Finding a crystal with a required density among crystals of space group I4/mmm

We wish to identify which of 15 crystals of space group I4/mmm comes within 0.3 g/cm³ of a density of 2.5 g/cm³. Each candidate is calculated separately in SIESTA 5.4.2 with vdW-DF-cx. For every candidate the mean atomic mass is already known, as listed in the following table.

```
candidate  mean atomic mass (u)
Ba3SeO2                      87
Nb2Se5                       83
ZrMn4Al8                     41
YNi2Si2                      52
CaO2                         24
Zn2Au                       109
CoCu2                        62
HgBi3                       207
NaLi4F5                      15
K2PdF4                       37
Li4AgI5                      77
MgIn2                        85
P2SeO2                       35
SrO2                         40
BaO2                         56
```

It helps to know a trend seen in earlier results for crystals of space group I4/mmm: a higher mean atomic mass usually comes with a higher density. We rely on this trend when picking candidates. The first candidate is Nb2Se5, with a calculated density of 3.5 g/cm³. Because this is too high, the next run is for CoCu2, a crystal with a lower mean atomic mass (62 u). It yields 9.2 g/cm³. The value for CoCu2 lies further from the target than before, so the mean atomic mass cannot be the only consideration. We nevertheless continue with the search. Since the value is too high, the next candidate should have a lower mean atomic mass. We take CaO2 (24 u) and find 3.3 g/cm³. If we draw a straight line through the last two results, we expect the target near a mean atomic mass of 19 u. The closest remaining crystal is NaLi4F5 (15 u), which yields 2.5 g/cm³. This is the crystal we were looking for, and the search ends here after four runs.